I ask which of 13 crystals with the Heusler structure that contain cobalt has a formation energy of -0.2171 eV/atom, within 0.0300 eV/atom, and calculate the formation energy for one candidate at a time with PBEsol in Quantum ESPRESSO. The mean nearest-neighbour distance of each candidate is known from earlier calculations and is listed below.

| candidate | mean nearest-neighbour distance (Å) |
|---|---|
| Al2CoRu | 2.516 |
| NbCo2Ag | 2.579 |
| NbCo2Ir | 2.560 |
| TiFeCo2 | 2.485 |
| Al2CoNi | 2.464 |
| Co2NiSi | 2.376 |
| BeAlCo2 | 2.346 |
| Co2PdGe | 2.515 |
| AlFeCo2 | 2.437 |
| GaCoRe2 | 2.574 |
| CoAg2Sn | 2.776 |
| CrAlCo2 | 2.440 |
| CoAu2Sn | 2.785 |

The choice is guided by a trend seen earlier for crystals with the Heusler structure that contain cobalt. Where the mean nearest-neighbour distance is larger, the formation energy is mostly higher as well.

CoAg2Sn comes first and gives 0.3394 eV/atom. To bring the value down I take NbCo2Ir, whose mean nearest-neighbour distance of 2.560 Å is smaller. It yields -0.0112 eV/atom. The linear estimate through the last two points is a mean nearest-neighbour distance of 2.433 Å. The nearest candidate still open is AlFeCo2, with 2.437 Å. The result is -0.3554 eV/atom. Drawing a straight line through the two latest results, I expect the target at a mean nearest-neighbour distance of roughly 2.486 Å. Among those left, TiFeCo2, at 2.485 Å, is nearest, and I obtain -0.2128 eV/atom. This crystal fits -0.2171 eV/atom, and it ends the search after four runs.